This entry searches 15 films that contain nickel for a density of states near the Fermi level of 0.486 states/eV per atom within 0.020 states/eV per atom. Each candidate is calculated in turn with r2SCAN in the unnamed plane-wave code.

For each candidate, the mean nearest-neighbour distance is known from earlier calculations:

```
candidate	crystal structure	film	mean nearest-neighbour distance (Å)
Y4CrNi3(001)	–	11 Å, Cr at the surface	2.6916
MnAl2Ni(110)	P4/mmm	4.0 Å	2.4885
NiRuSi4(101)	P4/mmm	6.4 Å	2.3031
CoNi3Si4(001)	–	11 Å, Co at the surface	2.2465
Ni2SiGe(010)	Pmc2_1	11.5 Å	2.2782
Al2Ni3Si(110)	–	12 Å, Si at the surface	2.4326
AlNi(110)	CsCl type	16.2 Å	2.4521
CoNiSiGe(001)	P2_1/m	11.7 Å	2.2658
Al2InNi3Cu3(110)	–	12 Å, In at the surface	2.4312
Ni4PdPt2(11-20)	R3m	4.0 Å	2.4499
NiPtSiGe(010)	P2_1/m	5.4 Å	2.3005
Co3Ni2Pt(001)	I4_1/amd	15.8 Å	2.4845
Al5Ni2PtRu2(110)	P4/mmm	8.5 Å	2.4823
Co2NiPtSi4(010)	–	12 Å, Ni at the surface	2.2638
GaNiPdAs(010)	Pmn2_1	16.9 Å	2.3990
```

Among films that contain nickel, a larger mean nearest-neighbour distance has mostly gone with a higher density of states near the Fermi level in earlier results. The choice of the next candidate relies on this, within films that contain nickel only. A first calculation for MnAl2Ni(110) yields 0.528 states/eV per atom. This is too high, so a crystal with a smaller mean nearest-neighbour distance is next: AlNi(110), with 2.4521 Å. It gives 0.469 states/eV per atom. With this result the crystal meets the target of 0.486 states/eV per atom, after two runs in all.